On the choice of biaxial strain in the (0001) plane for a given density of MgZnSeS (P3m1)

At what biaxial strain in the (0001) plane does MgZnSeS (P3m1) attain a density of 3.63 g/cm³, to within 0.01 g/cm³? Calculations with r2SCAN in GPAW are used to answer this. Calculations are available only at the following settings: 0, +1, +2 and +3 %.

The search begins at +2 %, where the result is 3.58 g/cm³. So far the value is too low. It is known that stretching a crystal usually lowers its density. The search therefore moves to 0 %, and the result is 3.67 g/cm³. According to a linear estimate based on the last two runs, the target should be met at about +0.9 %. At +1 %, the nearest setting that can be used, the result is 3.62 g/cm³. With this result inside the tolerance, the search is complete after three runs.